To find the pressure for which the lattice parameter a of ZrTiSn2O6 (P4mm) is 5.4919 Å (within 0.0040 Å), I ran a series of PET-MAD-S 1.6 calculations in UPET. Only 0, 2, 4 and 8 GPa can be used as settings.

Starting at 0 GPa, I obtain 5.5610 Å. The value so far is too high. Since pressure usually shortens the lattice parameters, I moved to 2 GPa, which gave 5.5486 Å. That moved the result toward the target without reaching it, so the next run was further along, at 4 GPa. It yields 5.5312 Å. Drawing a straight line through the two most recent results puts the target at roughly 8.5 GPa. The nearest setting I can use is 8 GPa. It gives 5.4910 Å. This is within the tolerance of the target, so I stopped the search here.